The question for LaCuSeO (P4/nmm) is at which biaxial strain in the (110) plane its density reaches 6.79 g/cm³, within 0.02 g/cm³. We answer it with PBE calculations in VASP 6.6.1. It is worth keeping in mind that the runs are limited to a fixed set of settings, namely -2, -1, 0, +1 and +2 %.

We start at 0 % and obtain 6.72 g/cm³.

As stretching a crystal usually lowers its density, and the present value is too low, the search moves towards -1 %. With this setting we obtain 6.80 g/cm³.

The result therefore meets the target of 6.79 g/cm³ within the tolerance, and we end the search.